The question here is which biaxial strain in the (001) plane brings the minimum direct gap of LaTaO4 (Cmc2_1) to 3.39 eV, within 0.01 eV. I ran PBEsol in Quantum ESPRESSO to find it. The available runs cover 0, +1.2, +2.4 and +3.6 % and nothing in between.

I start at +2.4 % and get 3.37 eV. The value is too low. With a single run I cannot tell the direction, so I make a second run at +1.2 %, which gives 3.39 eV. That is within the tolerance, so I ended the search here after two runs.